**Locating a desired change in volume per atom among antimony-doped crystals that contain tin**

To find which of 8 antimony-doped crystals that contain tin has a change in volume per atom of 0.771 % within 0.070 %, I calculated the candidates one by one using VASP at the PBEsol level. Earlier calculations provide the following values of the distance to the site's neighbours for the candidates.

\begin{tabular}{lrrr}
\hline
candidate & crystal structure & defect & mean distance to neighbours (Å) \\
\hline
Sn3Te2Se & P-3m1 & Sb-doped, cell of 24 atoms & 3.0269 \\
Ge2SnN4 & P2\_1/m & Sb-doped, cell of 42 atoms & 2.0337 \\
Sn4Se5S3 & Cm & Sb-doped, cell of 24 atoms & 2.9747 \\
Au5Sn & R32 & Sb-doped, cell of 24 atoms & 2.9523 \\
Si4Ge3Sn5 & P3m1 & Sb-doped, cell of 36 atoms & 2.7536 \\
Zn2Sn3O8 & P6\_3mc & Sb-doped, cell of 26 atoms & 2.1985 \\
GeSnO4 & Cmmm & Sb-doped, cell of 24 atoms & 2.0409 \\
Cu2AuSn3 & P6\_3/mmc & Sb-doped, cell of 36 atoms & 2.7638 \\
\hline
\end{tabular}

For antimony-doped crystals that contain tin, earlier results indicate that the change in volume per atom is mostly smaller where the distance to the site's neighbours is larger. I chose the candidates accordingly.

I began with Sb-doped Sn4Se5S3, which gave 0.032 %. With the result too low, a smaller distance to the site's neighbours was called for, and Sb-doped Cu2AuSn3 (2.7638 Å) came next, giving 0.283 %. The value was too low. Sb-doped Si4Ge3Sn5 has a smaller distance to the site's neighbours (2.7536 Å) and gave 1.777 %. I found no crystal that meets the target of 0.771 %. Judging by the values obtained and by the rule used to choose candidates, the sought crystal would have a distance to the site's neighbours from 2.7536 Å to 2.7638 Å. None of the candidates not yet computed lies in this interval. Of those computed, Sb-doped Cu2AuSn3 came closest, with 0.283 %.